The question is simple: for which biaxial strain in the (0001) plane does the minimum direct gap of NiO2 (P-3m1) come to 1.082 eV, within a margin of 0.004 eV? Calculations with PBE in GPAW supply the answer. Each structure had first been relaxed with PBE+D3(BJ), a separate method from that used for the calculations themselves. The choice is limited, as the calculations can be carried out only at -1, -0.5, 0, +0.5 and +1 %.

A first calculation at 0 % comes out at 1.059 eV. This is below the target, but one run alone cannot say in which direction to move. A second run at +1 % gives 1.016 eV. If the last two results are joined by a straight line, the target lies at about -0.53 %. The nearest setting available, -0.5 %, gives 1.084 eV. This falls within the tolerance of the target, and the search ends after three runs.

The table that follows brings together every run mentioned so far, in the order in which it was made.

| strain (%) | minimum direct gap (eV) |
|---|---|
| 0 | 1.059 |
| 1 | 1.016 |
| -0.5 | 1.084 |